**Progress report: searching crystals of two elements for a chosen cohesive energy**

The question is which of 12 crystals of two elements has a cohesive energy of 3.95 eV/atom, within 0.10 eV/atom. We calculate the cohesive energy with PBEsol in VASP 6.6.1, one candidate at a time. The crystal structures were relaxed beforehand with r2SCAN+D3(BJ), a different method from the one used for these values.

Below is the mean atomic mass of each candidate, which is available before any of the new calculations.

```
candidate,mean atomic mass (u)
SiO2 (CdI2 type),20.0
SiS2 (P4_2/nmc),30.7
SO2 (Aea2),21.4
GeS2 (P4_2/nmc),45.6
SiS2 (CdI2 type),30.7
InS (R3m),73.4
CS2 (rutile),25.4
GeO2 (CdI2 type),34.9
SiS2 (Ibam),30.7
SiSe2 (CdI2 type),62.0
InSe (R3m),96.9
CO2 (rutile),14.7
```

Within crystals of two elements, earlier results link a higher mean atomic mass to a lower cohesive energy in most cases. This relation shapes the choice of candidates.

We started with CO2, which gives 6.32 eV/atom. The target lies lower, so we went to a crystal with a higher mean atomic mass: SiSe2, at 62.0 u, which gives 4.03 eV/atom. This crystal is the one we were looking for, so the search stops here.